**Selection by maximum zone-centre phonon frequency without LO shift within a set of crystals that contain vanadium**

We look for a crystal among 13 crystals that contain vanadium whose maximum zone-centre phonon frequency without LO shift is 805 cm⁻¹, to within 20 cm⁻¹. Each candidate is calculated in turn, using MACE-MPA-0 in MACE 0.3.16.

The table below gives the mean nearest-neighbour distance of each candidate, taken from earlier calculations.

| candidate | structure | mean nearest-neighbour distance (Å) |
|---|---|---|
| VCrO3 | R-3 | 2.01 |
| HfNb4VN6 | P3m1 | 2.18 |
| VZnO3 | Cmcm | 1.85 |
| VW3Si4Ge4 | Imm2 | 2.60 |
| VWAs2 | P-3m1 | 2.50 |
| V6CoCu | P-6m2 | 2.58 |
| VPbS3 | P6_3/mmc | 2.53 |
| VSi3C4 | P3m1 | 1.90 |
| TiVSi2 | P4/mmm | 2.47 |
| TiNbV2Si8 | Pmm2 | 2.48 |
| Hf2Ta3V2C7 | R3m | 2.20 |
| VMoN2 | R-3m | 2.10 |
| TaVC2 | P4/mmm | 2.17 |

Among crystals that contain vanadium, a larger mean nearest-neighbour distance mostly goes with a lower maximum zone-centre phonon frequency without LO shift. The search uses this rule to choose the next candidate.

We start with VW3Si4Ge4. The calculation gives 309 cm⁻¹.

The result falls short of the target. So we choose VCrO3, whose mean nearest-neighbour distance is smaller at 2.01 Å. Its result is 639 cm⁻¹.

The value is below the target. The next candidate needs a smaller mean nearest-neighbour distance. VZnO3 has 1.85 Å and gives 900 cm⁻¹.

A straight line through the last two results puts the target at a mean nearest-neighbour distance of about 1.91 Å. Of the crystals left, VSi3C4 comes nearest with 1.90 Å, and it gives 808 cm⁻¹.

This matches the target of 805 cm⁻¹ within the tolerance. It is the crystal that was sought.